The target is a maximum zone-centre phonon frequency without LO shift of 412 cm⁻¹, within 20 cm⁻¹. The candidates are 11 crystals of three elements. They are calculated one after the other with PBEsol in the unnamed plane-wave code. For each candidate, the bulk modulus is known from earlier calculations. The table shows these values.

| candidate | structure | bulk modulus (GPa) |
|---|---|---|
| HfWN | P3m1 | 262.6 |
| AgPbAs | P4_2/mmc | 46.3 |
| Y4InN5 | R-3m | 171.7 |
| Ti2CuAg | P4mm | 139.5 |
| ZnWN2 | P6_3/mmc | 286.2 |
| Zr6ZnSb2 | P-62m | 120.2 |
| Ta3MoSi2 | Fmm2 | 232.7 |
| Ti2MoGe2 | P4/mbm | 171.8 |
| TaAl3Ru2 | P4mm | 193.4 |
| La2CdCu | P4/mmm | 53.7 |
| CsPbI3 | cubic perovskite | 17.4 |

Earlier work on crystals of three elements links bulk modulus to maximum zone-centre phonon frequency without LO shift. A higher bulk modulus mostly comes with a higher maximum zone-centre phonon frequency without LO shift. The choice of candidates follows this.

The search begins with La2CdCu. The result is 112 cm⁻¹. The value falls short. A higher bulk modulus should help, so TaAl3Ru2 (193.4 GPa) is next. It gives 423 cm⁻¹. This crystal is the one we were looking for. The search ends after two runs.